# Matching a required mean nearest-neighbour distance within crystals that contain calcium

There are 10 crystals that contain calcium to choose from, and the goal is a mean nearest-neighbour distance of 2.53 Å within 0.03 Å. Candidates are calculated in turn with WC in SIESTA. The table below gives the known mean atomic mass of each candidate.

| candidate | structure | mean atomic mass (u) |
|---|---|---|
| CaZn2 | Imma | 56.9 |
| CaMgNCl | I-4m2 | 28.5 |
| SrCaAsBr | P4/mmm | 70.6 |
| CaCd2S3 | Cmmm | 60.2 |
| CaCuSe2 | P4/mmm | 65.4 |
| CaZrO3 | cubic perovskite | 35.9 |
| CaZnAg | C2/m | 71.1 |
| SrCaPBr | P4/mmm | 59.6 |
| CaBe2Ge2 | P4/nmm | 40.7 |
| BaCa2PbO | P4/mmm | 88.1 |

The choice follows a trend seen in earlier results for crystals that contain calcium: those with a higher mean atomic mass mostly have a larger mean nearest-neighbour distance as well.

I started with CaZrO3 and got a mean nearest-neighbour distance of 2.22 Å.

Since the value falls short, a candidate with a higher mean atomic mass comes next. That is SrCaPBr (59.6 u), which gives 2.93 Å.

Drawing a straight line through the last two results gives a mean atomic mass of roughly 46.2 u. The closest remaining match is CaBe2Ge2 at 40.7 u, with a result of 2.47 Å.

The last result lies below the target. Going to a higher mean atomic mass, the choice is CaZn2 with 56.9 u, giving 2.75 Å.

The closest we got was 2.47 Å for CaBe2Ge2. Based on the computed values and the rule the search followed, the mean atomic mass we are looking for should lie between 40.7 u and 56.9 u. There is no untried candidate in that range, so the search stops here.